Task: among 12 crystals of four elements, find one whose minimum direct gap is 4.879 eV, within 0.200 eV. Candidates are computed one after another. We use PBEsol in ABINIT. The geometry of each crystal was first relaxed with LDA. The mean atomic mass is known for all candidates. The table gives it.

```
candidate           mean atomic mass (u)
AlGa2InS6 (R3)                        47
HgPbSeS (R3m)                        130
SiGeSn2O8 (C2/m)                      39
SiGePb2O8 (C2/m)                      54
BaCaCl2F2 (P4mm)                      48
BaSrZr2O6 (Fm-3m)                     50
Mg2SiGeO6 (R3)                        25
K2TaNbO6 (P4/mmm)                     45
Ba2ZrTiO6 (P4/mmm)                    51
AlGaIn2O6 (P-6m2)                     42
Ba2TaSbO6 (Fm-3m)                     67
Al2Ga3As2P3 (R3m)                     51
```

Earlier results for crystals of four elements show a pattern. Those with a higher mean atomic mass mostly have a smaller minimum direct gap. This guides the choice.

BaSrZr2O6 is calculated first. Its minimum direct gap is 3.255 eV.

The value is too low. We choose Mg2SiGeO6, whose mean atomic mass is lower, at 25 u. It returns 5.072 eV.

This crystal fits. The search is complete after two runs.